For LaYTa2O8 (P2), the question is which biaxial strain in the (001) plane gives a volume per atom of 13.577 Å³, with a tolerance of 0.030 Å³. The runs use PBE in VASP. Calculations are available only at 0, +0.8, +1.6 and +2.4 %.

At +0.8 %, the first calculation gives 13.492 Å³. So far the value is too low. It is known that stretching a crystal usually gives it more volume, and this points to +1.6 % as the next setting. The calculation there gives 13.633 Å³. Neither +0.8 % nor +1.6 % gives a result within the tolerance, even though they are neighbours and the target of 13.577 Å³ lies between their results. The closer one is +1.6 %, at 13.633 Å³. A straight-line estimate puts the target at about +1.28 %.